# Looking through crystals that contain rhenium for a target Young's modulus

This search goes through 14 crystals that contain rhenium, calculating one Young's modulus at a time with PET-OMat-S in UPET 0.3.1, until one comes within 10 GPa of 271 GPa.

From earlier calculations, the candidates have the following values of volume per atom.

| candidate | structure | volume per atom (Å³) |
|---|---|---|
| NiPt2Re | P4/mmm | 14.349 |
| Mn3Pt2Re3 | Amm2 | 13.609 |
| Mn3Pt2Re3 | P-6m2 | 13.593 |
| NiRe2Sn | Ama2 | 15.485 |
| Th2FeReB8 | Amm2 | 10.830 |
| RbRe2O6 | Fd-3m | 15.297 |
| K2ReI6 | Fm-3m | 42.389 |
| AlFe2Re | Heusler | 12.357 |
| Nb2VRe | P2/m | 16.161 |
| K2ReCl6 | Fm-3m | 28.313 |
| ReWMoO9 | P2/m | 15.310 |
| FePt2Re | Pmmm | 14.512 |
| NiReP | Pnma | 12.108 |
| Mn3In2Re3C2 | P-4m2 | 13.523 |

We can narrow the search with a trend seen in earlier results for crystals that contain rhenium: those with a larger volume per atom mostly have a lower Young's modulus. We begin with RbRe2O6. Its Young's modulus comes out as 189 GPa. Since the result is below the target, we look for a smaller volume per atom. NiReP, at 12.108 Å³, gives 274 GPa. This crystal is the one we were looking for, so the search ends after two runs.